### Crystals of two elements screened for a given effective hole mass

The task was to find which of 11 crystals of two elements had an effective hole mass of 0.840 mₑ, within 0.050 mₑ. The effective hole mass was calculated with PBEsol+D3(BJ) in GPAW 26.7.0 for one candidate at a time. The crystal structures had been relaxed beforehand with r2SCAN+D3(BJ). The table below gives the band gap for each candidate, taken from calculations made earlier.

```
candidate          band gap (eV)
GaSe (P6_3mc)              0.870
SnSe2 (CdI2 type)          0.560
SiBr4 (P2_1/c)             4.120
AlSe (C2/m)                1.128
GaSe (C2/m)                0.692
PbI2 (P6_3mc)              2.175
HCl (Cmc2_1)               5.841
TeBr2 (rutile)             0.668
SnS2 (CdI2 type)           1.342
HBr (Cmc2_1)               4.711
InSe (C2/m)                0.925
```

The choice of the next candidate followed earlier results for crystals of two elements, in which a larger band gap was mostly accompanied by a larger effective hole mass.

The calculation for the first candidate, GaSe (P6_3mc), gave 0.236 mₑ.

The result was below the target, and we moved to a larger band gap with PbI2 (2.175 eV), which gave 0.851 mₑ.

This was the crystal in question, found after two runs.